Our question concerns AlGa2N3 (P3m1): for which biaxial strain in the (0001) plane is its minimum direct gap equal to 2.27 eV, within a tolerance of 0.02 eV? We answer it by calculation, using PySCF with PBE. These calculations start from crystal structures that had been relaxed with PBEsol. In the present case, a calculation can be run at 0, +1, +2 and +3 % only.

To begin with, we try 0 %, and the result is 2.34 eV. Since the first run sat at the edge of the available settings and its value was too high, the remaining settings all lie on one side. Of these, +1 % is tried next and gives 2.27 eV. The value agrees with the target of 2.27 eV within the tolerance, which concludes the search after two runs.